### Search for the thickness of a film with (11-20) faces that sets the work function of HfB2 (P6/mmm)

At what thickness of a film with (11-20) faces does the work function of HfB2 (P6/mmm) reach 4.302 eV, within 0.002 eV? Calculations with r2SCAN in the unnamed plane-wave code are used to answer this. Calculations are available only at 6.3, 7.8, 9.4 and 10.9 Å.

At 10.9 Å, the first run yields 4.439 eV. Settings on only one side remain after the first run, at an extreme setting, returned a value that is too high. Running 9.4 Å next gives 4.301 eV. This run is within the tolerance, and the search concludes after two runs.